This workflow searches 10 crystals that contain oxygen for a shear modulus of 65.1 GPa, accepting results within 2.0 GPa. Each candidate is calculated in turn with MACE-MPA-0 in MACE 0.3.16.

Values of formation energy from earlier calculations are available for all candidates:

\begin{tabular}{lrr}
\hline
candidate & structure & formation energy (eV/atom) \\
\hline
AlGaIn2O4 & P-6m2 & -1.8555 \\
ScAlO3 & P3m1 & -3.2799 \\
SmCuBiO4 & I4mm & -1.9745 \\
ZrTiN2O & Cc & -2.0169 \\
BaAu2SnO4 & P-3m1 & -1.1154 \\
Al3BiO6 & R3 & -2.5867 \\
KTaO3 & cubic perovskite & -2.8164 \\
Y2GaTlO6 & R3 & -2.4763 \\
HfO2 & P2\_1/c & -3.7336 \\
LuInSi2O7 & C2 & -2.9261 \\
\hline
\end{tabular}

In earlier results for crystals that contain oxygen, crystals whose formation energy is higher mostly have a shear modulus that is lower. This trend steers the search.

First, SmCuBiO4 is calculated, giving 47.6 GPa. The result lies below the target. We therefore move to a lower formation energy and try Y2GaTlO6 (-2.4763 eV/atom), which gives 48.1 GPa. Too low. The next choice is LuInSi2O7, whose formation energy of -2.9261 eV/atom is lower, and it yields 65.2 GPa. That matches the target within the tolerance, and the search stops.